Calculations with PBE in Quantum ESPRESSO 7.5 are used to determine the share of Cr replaced by Co at which CrSBr (single layer) has a film height of 5.60 Å, to within 0.01 Å. Calculations are available only at the following settings: 0, 25, 50, 75 and 100 %.

Starting at 50 %, the result is 5.56 Å. This is too low, and a single run does not show which way to go, so a second run is made at 75 %. It gives 5.50 Å.

A linear estimate from the last two results places the target near 33 %. We therefore run at 25 %, the closest available setting, and obtain 5.61 Å. The value falls within the tolerance, and the search stops here, having used three runs.